We calculate the formation energy of 11 crystals that contain titanium with PBEsol in VASP, one candidate at a time, until one comes within 0.1000 eV/atom of -2.8628 eV/atom.

Earlier calculations give the mean nearest-neighbour distance of all candidates, collected in the following table.

| candidate | structure | mean nearest-neighbour distance (Å) |
|---|---|---|
| TiSnSe | P3m1 | 2.63 |
| TiMnZnPb | Pmm2 | 2.65 |
| Ti2TaNbAl8 | Cm | 2.71 |
| Ti3SiC2 | P6_3/mmc | 2.19 |
| HfTi2NbO8 | Cm | 1.90 |
| Zr3HfTi2N6 | Cm | 2.18 |
| TiTa2Co8Mo | P3m1 | 2.44 |
| TiSiO4 | P-42_1m | 1.81 |
| TiVMo6N8 | P-3m1 | 2.13 |
| Ti2SiGeO8 | Immm | 1.85 |
| TiMo3N4 | P6_3/mmc | 2.14 |

In earlier results for crystals that contain titanium, the formation energy was mostly higher where the mean nearest-neighbour distance was larger. We use that to pick the next candidate.

1. We start with TiSnSe, which gives -0.6074 eV/atom.
2. That is too high, so we move to a crystal with a smaller mean nearest-neighbour distance: TiVMo6N8, at 2.13 Å. It gives -0.8574 eV/atom.
3. The result is above the target. Next is Ti2SiGeO8, whose mean nearest-neighbour distance is smaller at 1.85 Å, and it comes out at -2.6958 eV/atom.
4. Drawing a straight line through the two latest results, we expect the target near a mean nearest-neighbour distance of 1.82 Å. The closest remaining candidate is TiSiO4 (1.81 Å), which gives -2.9005 eV/atom.

Since the value is within the tolerance, this is the crystal the search was meant to find.